Search for a prescribed minimum direct gap among crystals of space group Pmm2 that contain oxygen

The target is a minimum direct gap of 3.405 eV within 0.030 eV. Candidates are 9 crystals of space group Pmm2 that contain oxygen, calculated successively with vdW-DF-cx in SIESTA. Structures were relaxed beforehand with PBEsol.

The mean atomic mass, already known, is listed for each candidate:

```
candidate   mean atomic mass (u)
KLaHf2O6                    63.1
Sr2ZrSnO6                   48.1
Ba2SrHf3O9                  69.4
Sr2ZrTiO6                   41.0
Ba2SrZr3O9                  52.0
BaSrZr2O6                   50.3
BaHf2PbO6                   79.8
SrMgZrHfO6                  47.8
KLaZr2O6                    45.6
```

The choice is guided by earlier results for crystals of space group Pmm2 that contain oxygen: those with a higher mean atomic mass mostly have a larger minimum direct gap.

We start with Sr2ZrTiO6, whose minimum direct gap comes out as 2.894 eV. This is too low, so a crystal with a higher mean atomic mass follows: KLaHf2O6 (63.1 u), giving 3.720 eV. Joining the last two results by a straight line gives a mean atomic mass of about 54.7 u for the target. Ba2SrZr3O9, with 52.0 u, is nearest and gives 3.416 eV. The search stops here: this is the crystal sought.